The question addressed here is what biaxial strain in the (0001) plane gives ZnCd5Se3S3 (P3m1) an in-plane stress of 0.89 GPa, to within 0.09 GPa. Each step is a calculation with r2SCAN, carried out in VASP. The available settings are limited to -1, -0.5, +0.5 and +1 %.

The first run, at −1 %, gives −0.92 GPa.

It is known that more stretching needs more tensile stress. As the value at this point was too low, −0.5 % was chosen next and returned −0.45 GPa.

From a linear estimate the target should lie at roughly +0.93 %. The run is made at +1 %, the closest available setting, and returns 0.84 GPa.

This meets the target within the tolerance, and the search finished after three runs.